Using LDA in CP2K 2026.2, we look for a crystal with a volume per atom of 26.0 Å³, within 0.7 Å³, among 12 crystals that contain magnesium. The candidates are calculated one by one. The following table gives the known mean atomic mass for each candidate.

```
candidate,mean atomic mass (u)
MgSnB2O6 (R-3),26.06
MgNiSb (half-Heusler),68.25
KMgP (P4/nmm),31.46
MgCdCl4 (P2/c),46.42
MgZnPI (Pmm2),61.89
MgSb (Pbca),73.03
MgCdSeS (P3m1),61.94
Mg5HgS6 (P3m1),42.87
CaMgGaAgSe4 (I-4),69.73
MgCO3 (R-3c),16.86
MgCdTe2 (R-3m),97.98
MgSiN2 (R3m),20.10
```

Earlier results tell us something useful here: among crystals that contain magnesium, the volume per atom is mostly larger when the mean atomic mass is higher. The choice of candidates follows this trend. The first candidate is MgSb, and its volume per atom comes out as 27.7 Å³. The value is too high, so we choose MgNiSb, which has a lower mean atomic mass of 68.25 u. The calculation gives 17.8 Å³. The result is below the target. We therefore pick a crystal with a higher mean atomic mass, CaMgGaAgSe4 (69.73 u), and get 26.5 Å³. This lies within the tolerance of the target, so we have found our crystal.